Problem: find the share of Zn replaced by Cd for which the mean nearest-neighbour distance of Zn5TeS4 (I-4m2) equals 2.443 Å within a tolerance of 0.009 Å. Calculations use AM05 in SIESTA. Consider only 0, 40, 60, 80 and 100 %, since runs at any other setting are not possible here.

The first run, at 60 %, gives 2.482 Å. Since the value is too high and one run does not fix the direction, a second point is taken at 0 %. It gives 2.398 Å. The line through the two most recent results meets the target at roughly 32 %. Rounded to an available setting, this is 40 %, giving 2.442 Å. The value is accepted. In total, three runs were made.